**Minimum direct gap across crystals of space group R3m: looking for a match to the target**

Which of 10 crystals of space group R3m has a minimum direct gap of 0.442 eV, within 0.070 eV? The minimum direct gap was calculated with revTPSS in VASP, one candidate at a time. The geometries used here come from an earlier relaxation with PBEsol, not with the method that produced the tabulated values.

The table below gives the mean atomic mass of each candidate, which is known beforehand.

```
candidate    mean atomic mass (u)
CaMgSO                         28
Zn2TeS                         73
Y2ScGaN4                       44
Al3Ga2AsP4                     42
Zn2Hg3Se2S3                    99
Cd2TeSe                       108
Al3In2Sb5                      92
Cd3PbSe4                      108
Al5Sb2As2P                     56
Si7SnC8                        26
```

Earlier data on crystals of space group R3m point the way here. Those with a higher mean atomic mass mostly show a smaller minimum direct gap.

Starting with Al3In2Sb5, the calculated minimum direct gap is 0.826 eV. Too high, so we looked for a higher mean atomic mass. The choice is Cd2TeSe, whose mean atomic mass is 108 u, and the result is 0.440 eV. That matches the target of 0.442 eV, and the search ends with this crystal.